## MgH2 (rutile): locating a target transverse strain as a function of strain along [110] under uniaxial stress

The strain along [110] under uniaxial stress required for the transverse strain of MgH2 (rutile) to reach 0.05 %, within a tolerance of 0.01 %, is located by a series of PBEsol runs in VASP 6.6.1. Runs could be performed at -1, -0.5, +0.5 and +1 % only.

A value of 0.10 % results from the initial calculation at −1 %. Because a crystal that is stretched in one direction usually shrinks across it and the current value was too high, +0.5 % was chosen for the next run, giving −0.05 %. The target is estimated at roughly −0.50 % by a straight line through the last two points. The calculation is performed at the nearest available setting, −0.5 %, giving 0.05 %. This result is within the tolerance, so the search was concluded.

The following table gives all runs described above, in the sequence in which they were carried out.

| strain (%) | transverse strain (%) |
|---|---|
| −1 | 0.10 |
| 0.5 | −0.05 |
| −0.5 | 0.05 |